## Selection by electron affinity within a set of films with (0001) faces

Among 11 films with (0001) faces, which one has an electron affinity of 3.97 eV? The tolerance is 0.20 eV. Candidates are calculated one after another with HSE06@PBE in GPAW 26.7.0. Before these calculations, all structures had been relaxed with r2SCAN. The candidates and their band gaps, known from earlier calculations, are shown in the table below.

```
candidate       crystal structure                               film  band gap (eV)
Si2Ge2Br(0001)                  –  13 Å, H-capped, Br at the surface            1.1
C(0001)                  P6_3/mmc                    6.2 Å, H-capped            3.4
Na3Sb(0001)              P6_3/mmc                             19.1 Å            1.1
SiSn(0001)                  P-6m2                   20.9 Å, H-capped            0.7
LaOF(0001)                   R-3m                             20.1 Å            6.0
BeF2(0001)                 P3_121                             10.6 Å            9.4
LuOF(0001)                   R-3m                              6.2 Å            6.1
SiGe(0001)                  P-6m2                   19.4 Å, H-capped            1.1
In2O3(0001)                  R-3c                              4.9 Å            2.6
Si2Ge2Cl(0001)                  –  13 Å, H-capped, Cl at the surface            1.1
LaCl3(0001)                P6_3/m                              4.4 Å            7.2
```

Within films with (0001) faces, the band gaps and electron affinities from earlier results mostly move in opposite directions. A larger band gap thus points to a smaller electron affinity. This guides which candidate is tried next.

First, BeF2(0001) is calculated. The result is 2.12 eV. The result falls short of the target. So we choose LaOF(0001), whose band gap is smaller at 6.0 eV. Its result is 0.75 eV. The result for LaOF(0001) moved away from the target, against the rule of thumb. So band gap is not all that counts. To raise the value, SiSn(0001) is calculated (band gap 0.7 eV, smaller): 3.81 eV. This matches the target of 3.97 eV within the tolerance. It is the crystal that was sought.